Here I determine, with PBEsol calculations in ABINIT, the biaxial strain in the (0001) plane at which GaAlP2 (P3m1) has a mean nearest-neighbour distance of 2.378 Å within 0.002 Å. My calculations cover -2, -1, 0, +1 and +2 % and nothing else.

My first run is at 0 % and yields 2.362 Å.

The value so far is too low. Since stretching a crystal usually moves its atoms apart, I moved to +2 %, which gave 2.379 Å. This is within the tolerance, so I stopped after two runs.